The task is to find, among 12 crystals that contain indium, the one with an estimated Vickers hardness of 4.1 GPa within 0.1 GPa. Calculations with MACE-MPA-0 in MACE 0.3.16 treat the candidates one by one.

Earlier calculations provide the formation energy of every candidate. The table shows these values.

| candidate | formation energy (eV/atom) |
|---|---|
| Al2Ga3InSb6 (P31m) | -0.1607 |
| AlGaIn2Sb4 (Pmm2) | -0.1362 |
| In2BAsP2 (I-4m2) | 0.0631 |
| In4Sb2AsP (Cm) | -0.1443 |
| GaIn5As3N3 (Cm) | 0.0035 |
| In4Sb3P (P-43m) | -0.1281 |
| In3AsP2 (P3m1) | -0.2322 |
| AlIn2As3 (I-4m2) | -0.3052 |
| GaIn4As2P3 (R3m) | -0.2368 |
| AlIn2As2P (Cm) | -0.3345 |
| AlGaInN3 (Cc) | -0.6260 |
| Ga2In4As3P3 (P1) | -0.2773 |

Earlier results for crystals that contain indium show that those with a higher formation energy mostly have a lower estimated Vickers hardness. This guides the choice of candidates.

The first result, for In4Sb3P, is 2.7 GPa. The result falls short of the target. The search moves to a lower formation energy and takes In3AsP2 (-0.2322 eV/atom), which gives 3.9 GPa. By a linear estimate, the target corresponds to a formation energy of about -0.2495 eV/atom. Of the candidates left, GaIn4As2P3 with -0.2368 eV/atom comes closest and returns 3.9 GPa. The value is too low, so Ga2In4As3P3, with a lower formation energy of -0.2773 eV/atom, comes next and gives 4.2 GPa. This crystal is the one the search looks for, so the search stops here.